Matching a desired band gap across sheets that contain germanium

Calculations with SIESTA 5.4.2 at the LDA level are applied to 8 sheets that contain germanium, one at a time, to find a crystal whose band gap is 0.69 eV within 0.06 eV.

For each of the candidates, the mean nearest-neighbour distance has already been calculated in earlier work, and these values are collected in the table below.

| candidate | form | mean nearest-neighbour distance (Å) |
|---|---|---|
| CdGe5O6 | single layer | 1.9888 |
| ScGeBiTe4 | 2 layers | 2.9328 |
| Ge3TeSeS4 | single layer | 2.4503 |
| Ge2Bi2Se5 | single layer | 2.8203 |
| GeAs | single layer | 2.4495 |
| GeS | single layer | 2.3900 |
| GeSe | single layer | 2.5393 |
| GeTe | single layer | 2.7221 |

For sheets that contain germanium, earlier results show that the mean nearest-neighbour distance and the band gap mostly move in opposite directions, with a larger mean nearest-neighbour distance usually coinciding with a smaller band gap, and the search made use of this.

Beginning with GeAs, one obtains a band gap of 1.53 eV.

Too high a result leads next to Ge2Bi2Se5, whose mean nearest-neighbour distance of 2.8203 Å is larger, and the calculation gives 0.69 eV.

This crystal is therefore the one that was sought, and the search ended there.